For SiGeSn2O8 (Cmm2), the volume per atom depends on the biaxial strain in the (010) plane. The search seeks a volume per atom of 10.420 Å³, within 0.040 Å³. The calculations use VASP with PBE. Calculations are available only at -1.5, 0, +1.5 and +3 %.

The first run, at 0 %, gives 10.662 Å³. So far the value was too high. The search moved to -1.5 % because stretching a crystal usually gives it more volume. This run gave 10.402 Å³. The result lies within the tolerance. No further runs were needed. Interpolation between the runs gives exactly 10.420 Å³ at about -1.40 %.